The task is to find out at which strain along [0001] under uniaxial stress the volume per atom of Na2Sr2CS (P-6) equals 21.22 Å³, within 0.02 Å³, using calculations with SevenNet-l3i5+D3(BJ) in SevenNet. One practical point before we go on: calculations can be done only at -1.5, 0, +1.5 and +3 %.

Our first run is at 0 %. It gives 21.08 Å³.
Our result is too low, so we need to move the setting. We know that stretching a crystal usually gives it more volume. That points us to +1.5 %, which gives 21.23 Å³.
This falls within the tolerance, so the search is finished.
Interpolating between the runs, the value would be exactly 21.22 Å³ at about +1.40 %.